My goal was a minimum direct gap of 1.706 eV for CsCdI2Cl (Pmmm), within 0.005 eV, by adjusting the biaxial strain in the (010) plane. I did the calculations in GPAW 26.7.0 at the PBE level. Any run I do has to be at one of -1, -0.5, 0, +0.5 and +1 %, as no other settings are possible.

I started at 0 % and got 1.755 eV. The value was above the target. Since a single run doesn't show the direction, I made a second one at −1 %, which gave 1.705 eV. That falls within the tolerance, so I did not need further runs. It took two runs in all.